### Selection of a crystal from crystals that contain arsenic by its density

The question is which of 12 crystals that contain arsenic has a density of 5.0 g/cm³, within 0.1 g/cm³. The density is calculated with r2SCAN+D3(BJ) in VASP 6.6.1, one candidate at a time.

The mean atomic mass is available for all candidates. The table shows it.

| candidate | mean atomic mass (u) |
|---|---|
| Al3B3As2N4 (P3m1) | 27 |
| InBAsN (Amm2) | 54 |
| AsP5 (Cm) | 38 |
| AlGa6As4N3 (R3m) | 56 |
| InB3As2N2 (Imm2) | 41 |
| Ga2AsP (P-4m2) | 61 |
| MgGeAs2 (Pna2_1) | 62 |
| As4TeSeS4 (Imm2) | 63 |
| Ga3AlAs4 (P-4m2) | 67 |
| Al3InSb2As2 (Amm2) | 74 |
| SbAsS2I2 (Pmc2_1) | 86 |
| AlB4As2N3 (Cm) | 26 |

For crystals that contain arsenic, earlier results link the mean atomic mass to the density. A higher mean atomic mass mostly means a higher density. Candidates are chosen accordingly.

First, Ga2AsP is tried. Its density is 4.8 g/cm³. The result falls short. The search moves to a higher mean atomic mass. The candidate is Ga3AlAs4, at 67 u. The result is 4.9 g/cm³. The tolerance is met. This crystal is the result of the search.